# Target mean nearest-neighbour distance in crystals that contain fluorine

Target: a mean nearest-neighbour distance of 2.353 Å, within 0.020 Å. Candidates: 11 crystals that contain fluorine. Method: SevenNet-0 in SevenNet 0.13.0, one candidate at a time.

Known mean atomic mass of each candidate:

| candidate | structure | mean atomic mass (u) |
|---|---|---|
| LiGaF4 | R-3m | 25.4 |
| Y4P3F3 | P2/m | 50.6 |
| Ti4HF7 | P-43m | 27.1 |
| Sr2CaMgF8 | I4/mmm | 32.6 |
| BaSrPb2HF7 | Amm2 | 64.4 |
| Ti4H7F | P-43m | 18.1 |
| NaCo5O3F5 | Cm | 32.9 |
| MgHgNF | P3m1 | 64.5 |
| SrClF | P4/nmm | 47.4 |
| CsCaF3 | cubic perovskite | 46.0 |
| Fe2TeSO8F2 | C2 | 31.2 |

For crystals that contain fluorine, earlier results link the two properties. Those with a higher mean atomic mass mostly have a larger mean nearest-neighbour distance. The next candidate is chosen on this basis.

First candidate: Sr2CaMgF8. Result: 2.324 Å. The result is below the target. Next is NaCo5O3F5, whose mean atomic mass is higher, at 32.9 u. It gives 1.996 Å. The result for NaCo5O3F5 moved away from the target, against the rule of thumb. So mean atomic mass is not all that counts. The search goes on. Since the result is below the target, I picked Y4P3F3, whose mean atomic mass is higher, at 50.6 u. It came out at 2.350 Å. The search is complete. This is the crystal it was looking for.